For Sc2GeTe3Se (Imm2), the biaxial strain in the (100) plane is sought at which the density equals 5.141 g/cm³ to within 0.020 g/cm³. The runs use PBE in the unnamed code. Calculations can be done at 0, +1.5, +3 and +4.5 % and at no other setting.

The first run, at 0 %, gives 5.270 g/cm³. It is known that stretching a crystal usually lowers its density. With the current value too high, the search continues at +1.5 %, which yields 5.132 g/cm³. This agrees with 5.141 g/cm³ to within the tolerance, and the search is complete.